## The pressure at which Ta2MoO8 (Cmm2) reaches a set density

At which pressure does the density of Ta2MoO8 (Cmm2) come to 6.767 g/cm³, within 0.020 g/cm³? The search answers this with optB88-vdW calculations in CP2K. Calculations are available only at 0, 5, 10 and 15 GPa.

A first calculation at 0 GPa yields 6.351 g/cm³. A result that is too low calls for a change of setting. The change is chosen because pressure raises the density. 5 GPa is taken next. It yields 6.508 g/cm³.

The straight line through the last two points gives 13.2 GPa. The nearest possible setting is 15 GPa. There the value is 6.780 g/cm³. The target of 6.767 g/cm³ is reached within the tolerance. The search ends after three runs.